This memo sets out a search for the strain along [001] under uniaxial stress giving MgO2 (Pa-3) a uniaxial stress of -3.64 GPa within 0.70 GPa, using r2SCAN calculations in the unnamed code. Runs are limited to -3, -1.5, +1.5 and +3 %, and no intermediate settings are available.

The initial run was made at +3 % and gave 6.28 GPa. With the current result too high, the search moves to +1.5 %, because more stretching needs more tensile stress. The new value is 3.32 GPa. On a linear estimate the target lies at roughly -2.0 %, so the next run was at -1.5 %. It gives -3.62 GPa. The result is within tolerance of the target of -3.64 GPa, and the search closes here.